**Search over shear strain between [010] and [100] for a target mean nearest-neighbour distance of Ag2IBr (C2/m)**

Task: find the shear strain between [010] and [100] at which Ag2IBr (C2/m) has a mean nearest-neighbour distance of 2.933 Å ± 0.001 Å, using GFN1-xTB in tblite. Only 0, +1.2, +2.4 and +3.6 % are available as settings for the runs.

We start at 0 % and obtain 2.940 Å. The first run used an end setting of the range and its result was too high, so only settings on one side remain. The next is +2.4 %, which gives 2.924 Å. From a straight line through the last two points, the target lies at about +1.1 %. At +1.2 %, the nearest available setting, the run gives 2.933 Å. That meets the target 2.933 Å within the tolerance. Search complete after three runs.